**Screening crystals of space group R3m by density**

The question is which of 11 crystals of space group R3m has a density of 4.8 g/cm³, within 0.1 g/cm³. The density is calculated with LDA in VASP, one candidate at a time.

For every candidate, the mean atomic mass is known in advance:

| candidate | mean atomic mass (u) |
|---|---|
| GaAl3As4 | 56.29 |
| Pb2SeS | 131.36 |
| HfSi3O8 | 32.56 |
| In4Sb2AsN | 98.97 |
| Ga5Sb4As | 91.06 |
| ZnCdTeSe | 96.09 |
| Al2BiP | 73.48 |
| AlTlAsP | 84.31 |
| MgZnSe2 | 61.91 |
| TaSbC2 | 81.68 |
| CaHfO2F2 | 48.09 |

In earlier results for crystals of space group R3m, the density was mostly higher where the mean atomic mass was higher. I took this as the guide for the search. For GaAl3As4, the first candidate, the result is 4.2 g/cm³. The result is below the target, so I took Al2BiP, with a higher mean atomic mass of 73.48 u. It gives 4.8 g/cm³. This crystal is the one being sought, so the search ends after two runs.